Which of 11 crystals that contain aluminium has a band gap of 1.76 eV, within 0.10 eV? We calculate the band gap one candidate at a time with PBE in CP2K 2026.2. The table below gives the known mean atomic mass of each candidate.

```
candidate	mean atomic mass (u)
Al2GaP3 (Cmcm)	36.1
Al6CoNiRu (P3m1)	42.3
Sc2Al3GaN6 (C2/m)	27.1
Sc2AlInN4 (Cmmm)	36.0
AlW (Imma)	105.4
Lu2YAl3O9 (Cmmm)	44.3
CaAl2Ga2O7 (P-1)	28.8
Sc2AlInN4 (P-4m2)	36.0
Sr2TaAlO6 (P4/mmm)	47.9
Al3PtRh2 (Cmmm)	80.3
La2Al8Ni (P4/mmm)	50.2
```

For crystals that contain aluminium, earlier results indicate that the band gap is mostly smaller where the mean atomic mass is higher, and the search made use of this.

1. The first calculation, for AlW, yields 0.00 eV.
2. The result is below the target, so La2Al8Ni, with a lower mean atomic mass of 50.2 u, is calculated next and gives 0.00 eV.
3. To raise the result, we choose a crystal with a lower mean atomic mass, Sc2Al3GaN6 at 27.1 u, which gives 1.80 eV.

This is the crystal that was sought, and the search ends here.